**Choosing the strain along [010] under uniaxial stress that gives SnSeS (C2/m) a wanted volume per atom**

The question is at which strain along [010] under uniaxial stress the volume per atom of SnSeS (C2/m) reaches 24.16 Å³, within 0.01 Å³. Calculations with PBE+D3(BJ) in the unnamed plane-wave code answer it. Runs can be carried out at -1, -0.5, 0, +0.5 and +1 % and at no other settings.

The search starts at 0 %. The result is 24.22 Å³. The current value is too high. From physics, stretching a crystal usually gives it more volume. The search therefore moves to -0.5 %. This run gives 24.17 Å³. This is within the tolerance of the target. The search stops here.